Searching crystals of 5 elements for one with the wanted electronic permittivity

I went looking among 11 crystals of 5 elements for one with an electronic permittivity of 3.4 (tolerance 0.2), running VASP with PBE on one candidate after another. I already had the band gap of every candidate from previous calculations, listed below.

```
candidate              band gap (eV)
NaSr2LaTi4O12 (P-42m)           1.85
KBe2BO3F2 (R32)                 6.04
AlGaInBN4 (Pm)                  1.44
ZrHfTiGeO8 (P2)                 3.04
ScInSiGeO7 (P1)                 3.14
KCaCO3F (P-6m2)                 4.35
NaLiMg2V2O8 (Amm2)              3.49
Sc3CuTeSeS3 (P-6)               1.02
LuNbSiGeO8 (I-4m2)              2.86
NaTiAgWO6 (R3)                  1.73
BaSrTiPbO6 (Pmm2)               1.18
```

I chose with one rule in mind: for crystals of 5 elements, earlier results show the band gap and the electronic permittivity mostly move in opposite directions, so a larger band gap points to a lower electronic permittivity.

First up was KBe2BO3F2, at 2.2. That was too low. I tried KCaCO3F next, with a band gap of 4.35 eV, which is smaller, and found 2.4. Too low. Next I took NaLiMg2V2O8, whose band gap is smaller (3.49 eV), and got 3.5. So this is the crystal I was looking for, and I stopped after three runs.